At which pressure does the density of KLaZr2O6 (P4/mmm) reach 5.333 g/cm³, within 0.020 g/cm³? Calculations with PBE in SIESTA are used to find out. Runs can be done only at 0, 2.5, 5 and 10 GPa, and at no other settings.

The search opens with a run at 0 GPa. The result is 5.253 g/cm³. 2.5 GPa comes next, because the value is too low and pressure raises the density. This run gives 5.335 g/cm³. This result is within tolerance, and the search is done.